Tuning the band gap of BSb (single layer) by biaxial strain in its plane

The band gap of BSb (single layer) is to reach 0.36 eV, within 0.01 eV, by choice of the biaxial strain in its plane. Runs use PBEsol in FLEUR. The settings open to calculation are -1, 0, +1 and +2 %, and no others.

At 0 % the result is 0.30 eV. Too low. With one run the direction is unknown, so a second run is made at +1 %: 0.33 eV.

Taking the last two runs as a straight line, the target falls at about +2.0 %. The closest setting available, +2 %, yields 0.36 eV. This is within the tolerance. The search is complete after three runs.